Which of 16 crystals of three elements has a formation energy of -1.04 eV/atom, within 0.10 eV/atom? We calculate the formation energy with PBE in the unnamed code, one candidate at a time. Earlier calculations give the mean nearest-neighbour distance of each candidate:

```
candidate  structure  mean nearest-neighbour distance (Å)
Y2AlSi2         Immm                                 2.69
Ni3AuSn4        C2/m                                 2.59
NaTe2O6        Fd-3m                                 2.13
Ga4InP5          R3m                                 2.40
Cd2SnO4       spinel                                 2.10
HfWSi2        Pmc2_1                                 2.55
TaVSe5          I4mm                                 2.37
HfW5N6         P-31m                                 2.20
RuWN           I-4m2                                 2.07
Sc2AlN3           R3                                 2.00
TaVC2           R-3m                                 2.15
TiNb3O8         Cmmm                                 2.01
CaLi2Ag3       P-3m1                                 2.77
Nb2CN           C2/m                                 2.21
NbInO3           R32                                 2.11
TiSiO4       P-42_1m                                 1.81
```

Earlier results on crystals of three elements guide the selection. Where the mean nearest-neighbour distance is larger, the formation energy is mostly higher as well. The search begins with HfWSi2, whose formation energy is -0.31 eV/atom. The result exceeds the target. We move to a smaller mean nearest-neighbour distance and pick TaVSe5 (2.37 Å), which gives -0.24 eV/atom. The rule of thumb fails for TaVSe5, whose result lies further from the target. Other factors than the mean nearest-neighbour distance matter too. Since the value is too high, we choose NaTe2O6, whose mean nearest-neighbour distance is smaller at 2.13 Å. Its result is -1.01 eV/atom. This is the crystal sought. The search takes three runs in all.